Finding the right strain along [111] under uniaxial stress for the volume per atom of K2SnCl6 (Fm-3m)

The goal is to find the strain along [111] under uniaxial stress at which the volume per atom of K2SnCl6 (Fm-3m) comes to 27.752 Å³, give or take 0.020 Å³. The tool for this is r2SCAN, run in VASP. Runs were possible at a fixed set of values, namely -1, 0, +1 and +2 %.

At +2 %, the first calculation yields 28.085 Å³. A known effect guides the next step: stretching a crystal usually gives it more volume. The value so far is too high. So the search moves to 0 %. That run gives 27.758 Å³. The value falls within the tolerance. With two runs, the search is complete.